We sought, among 8 crystals of space group I-4, a crystal with an effective electron mass of 0.399 mₑ to within 0.010 mₑ. Candidates were calculated one after another with PBEsol using GPAW 26.7.0. For each candidate, the band gap is already available from earlier calculations and is given in the table below.

```
candidate,band gap (eV)
AlGaHgTe4,1.142
Li2AlInSe4,2.161
AlAg2BSe4,1.231
BeCdSi2P4,1.230
Ga4SiGeS2,0.969
Li2AlInTe4,1.768
Na2SbPN4,2.373
Li2AlInS4,2.873
```

Earlier results establish a tendency within crystals of space group I-4: those with a larger band gap mostly have a larger effective electron mass. The candidates were chosen with this in mind. For AlAg2BSe4, the first candidate, the calculation yields 0.126 mₑ. The value lies below the target. The next candidate, Na2SbPN4, has a larger band gap of 2.373 eV and gives 0.392 mₑ. The result lies within the tolerance, and this crystal is therefore the one sought.